Finding the share of Ge replaced by Si that gives GeO2 (rutile) the wanted effective electron mass

The task is to find the share of Ge replaced by Si that brings the effective electron mass of GeO2 (rutile) to 0.42 mₑ, within 0.01 mₑ, using PBEsol in Quantum ESPRESSO 7.5. Before guessing, remember that the setting can only be 0, 25, 50, 75 and 100 %, because those are the runs we are able to do.

Our first run is at 25 %, and it returns 0.28 mₑ. The result is too low. To find out which way to go, we need a second point, taken at 75 %, and it comes out at 0.42 mₑ. That is within the tolerance, so we stop.